I want to find, among 9 crystals that contain barium, one with a shear modulus of 37 GPa within 1 GPa. Each candidate is calculated separately with PET-OMAD-S in UPET.

From earlier calculations, the candidates have the following mean nearest-neighbour distances.

| candidate | structure | mean nearest-neighbour distance (Å) |
|---|---|---|
| Ba3In2O5F2 | I4/mmm | 2.3403 |
| BaSrBrN | P2/m | 2.8411 |
| BaSrSi4 | I-4m2 | 2.6316 |
| BaSrAlGa3 | P3m1 | 2.8524 |
| BaCaS2 | P4/mmm | 3.0255 |
| BaTaTe3 | P6_3/mmc | 2.9753 |
| BaCaSi4 | P2/m | 2.6154 |
| BaMgSi | P4/nmm | 3.0039 |
| BaAlGa | P-6m2 | 2.9132 |

In earlier results for crystals that contain barium, the shear modulus is mostly lower when the mean nearest-neighbour distance is larger. This tells me which candidate to try.

1. For BaCaSi4, my first candidate, I obtain 35 GPa.
2. The result is below the target. Next I try Ba3In2O5F2, whose mean nearest-neighbour distance is smaller (2.3403 Å), and obtain 36 GPa.

That matches the target of 37 GPa within the tolerance, so I stop here.